For PtTeSe (single layer), the share of Se replaced by S is varied until the mean nearest-neighbour distance comes to 2.5559 Å, within 0.0030 Å. The calculations use r2SCAN in GPAW. Calculations are limited to 0, 25, 50, 75 and 100 %.

At 75 %, the result is 2.5325 Å. This is below the target. One run does not show which way to go, so a second run is made at 50 %. It gives 2.5388 Å. The direction was right, but the step was too short. Continuing to 25 % gives 2.5559 Å. This matches the target within tolerance. Three runs in total.